### Search over share of Y replaced by Ti for the target lattice parameter a of Y2O3 (R-3c)

For Y2O3 (R-3c), we vary the share of Y replaced by Ti and calculate the lattice parameter a with PBE in GPAW until it meets 5.099 Å, within 0.030 Å. Our setup supports runs at 0, 25, 50, 75 and 100 % only.

We start at 25 % and obtain 5.658 Å. The value lies above the target. A single run gives no direction, so we try 0 % next and obtain 5.792 Å. The direction of the last step is wrong. A run on the other side, at 50 %, yields 5.482 Å. Continuing in the same direction, we run at 100 %, which returns 5.107 Å. That is within the tolerance, which ends the search after four runs.